Here 15 point defects in crystals that contain tungsten are searched for a change in volume per atom of −1.269 %, within 0.200 %. rev-vdW-DF2 runs in VASP take them one after another.

Known from earlier calculations, the distance to the site's neighbours values of the candidates are as follows.

| candidate | crystal structure | defect | mean distance to neighbours (Å) |
|---|---|---|---|
| WMoSe4 | P-6m2 | Sc-doped, cell of 24 atoms | 2.619 |
| W4Te2SeS5 | Cm | 25% Ta | 2.490 |
| NbWTe2S2 | P-6m2 | Ga-doped, cell of 24 atoms | 2.826 |
| TaW3Se8 | P-6m2 | Sb-doped, cell of 36 atoms | 2.762 |
| WTe2 | P6_3/mmc | S-doped, cell of 24 atoms | 2.431 |
| W2Te3S | P3m1 | Cl-doped, cell of 24 atoms | 2.560 |
| W3MoTe4Se4 | Pm | 12.5% Br | 2.604 |
| W2Se3S | P3m1 | P-doped, cell of 24 atoms | 2.435 |
| TaWTeS3 | P3m1 | Sb-doped, cell of 24 atoms | 2.651 |
| W2Te3Se | P3m1 | 12.5% Ta | 2.684 |
| Nb2WMoS8 | Pmm2 | In-doped, cell of 24 atoms | 2.584 |
| WMoTeSe3 | P3m1 | Cr-doped, cell of 24 atoms | 2.477 |
| NbWTeSe3 | P3m1 | As-doped, −1% biaxial strain in the (0001) plane, cell of 24 atoms | 2.537 |
| W2TeS3 | P3m1 | P-doped, cell of 24 atoms | 2.448 |
| WMoTe3Se | P-3m1 | Cl-doped, cell of 36 atoms | 2.498 |

In earlier results on point defects in crystals that contain tungsten, distances to the site's neighbours and changes in volume per atom mostly rise together: a larger distance to the site's neighbours, a larger change in volume per atom. That guides the choice. A first run on W4Te2SeS5 with 25% Ta returns a change in volume per atom of 1.365 %. Above target, so S-doped WTe2 is chosen for its smaller distance to the site's neighbours of 2.431 Å. It yields −1.497 %. Linear estimate from the last two results: a distance to the site's neighbours near 2.436 Å. Of the remaining candidates, P-doped W2Se3S, at 2.435 Å, comes nearest. Result: −1.317 %. The search ends here, after three runs. This crystal is the one sought.